For MgAl2O4 (spinel), the aim is a birefringence of 0.015, within 0.001. The question is what strain along [111] under uniaxial stress gets there, and PBEsol calculations in the unnamed plane-wave code answer it. Not every setting is open to calculation. Runs can be carried out at -1.2, 0, +1.2 and +2.4 % only.

The first run, at +1.2 %, gives 0.007. Too low, then. To learn which way the value moves, a second calculation at −1.2 % follows, and it yields -0.007. A straight line through the last two runs reaches the target at about +2.6 %. The nearest available setting is +2.4 %, which gives 0.015. That is within the tolerance, so the search ends after three runs.

All the runs mentioned so far appear in the table below, listed in the order in which they were made.

| strain (%) | birefringence, extraordinary less ordinary index |
|---|---|
| 1.2 | 0.007 |
| −1.2 | −0.007 |
| 2.4 | 0.015 |